# Selecting from crystals of space group Cm by shear modulus

The task is to find, among 13 crystals of space group Cm, a crystal whose shear modulus is 36 GPa, within 2 GPa. Each candidate is calculated in turn with SevenNet-l3i5 as implemented in SevenNet 0.13.0. The mean nearest-neighbour distance of each candidate is known from earlier calculations and is listed in the following table.

```
candidate      mean nearest-neighbour distance (Å)
Lu2AlGaO6                                     1.94
HfIn2SiO7                                     1.85
Sc3Zn2GaO8                                    2.00
Cu2GeSe3                                      2.40
Na4SiGeS4O2                                   2.15
AlGa5P3N3                                     2.06
ZrHfTa4Nb6N12                                 2.20
Al2GaAsP2                                     2.39
Sc4AlGaN6                                     1.99
Al5CuPt                                       2.59
Mg3Cd2Te3Se2                                  2.69
YScGa4N6                                      2.00
ScAlGaInO6                                    1.88
```

Among crystals of space group Cm, a larger mean nearest-neighbour distance has mostly gone together with a lower shear modulus in earlier results, and the choice of candidates is guided by this. Starting with Lu2AlGaO6, we obtain a shear modulus of 57 GPa. Because this is too high, the search moves to Na4SiGeS4O2, a crystal with a larger mean nearest-neighbour distance of 2.15 Å. Its result is 14 GPa. From the last two results, a linear estimate suggests a mean nearest-neighbour distance of about 2.04 Å. We therefore calculate AlGa5P3N3, whose mean nearest-neighbour distance of 2.06 Å is the closest left, and obtain 37 GPa. This crystal matches the target of 36 GPa within the tolerance and is the one that was looked for.